Which of 10 crystals that contain scandium has an effective electron mass of 0.20 mₑ, within 0.03 mₑ? Calculations with LDA in VASP 6.6.1, one candidate at a time, can find out. The structures themselves come from an earlier relaxation with r2SCAN.

Earlier calculations already give the band gap of each candidate, as the table shows.

```
candidate            band gap (eV)
ScIn5N6 (P3m1)               0.304
ScGe3H3O6 (R3m)              1.845
Sc3Ga2InN6 (P3m1)            0.957
Sc4InN5 (Immm)               0.484
ScTa3O9 (Pnma)               2.632
YScO3 (Cm)                   3.706
Y5Sc3In4N12 (I-4m2)          0.370
ScGa5N6 (P3m1)               2.067
Sc2SnPbO6 (R3)               2.256
ScGaCu2O4 (Imm2)             1.432
```

Previous results offer a hint for crystals that contain scandium: where the band gap is larger, the effective electron mass is mostly larger too.

To begin, ScTa3O9 is calculated. Its effective electron mass is 1.05 mₑ. Above the target, then. Next in line is Sc3Ga2InN6, chosen for its smaller band gap of 0.957 eV, and it gives 0.44 mₑ. Since the value is above the target, Sc4InN5 follows, its band gap of 0.484 eV being smaller. It returns 0.29 mₑ. Too high, then. Next is ScIn5N6, whose band gap of 0.304 eV is smaller, and it yields 0.07 mₑ. To bring the value up, a crystal with a larger band gap is chosen: Y5Sc3In4N12, at 0.370 eV. It gives 0.23 mₑ. That matches the target of 0.20 mₑ, so this crystal is the one sought.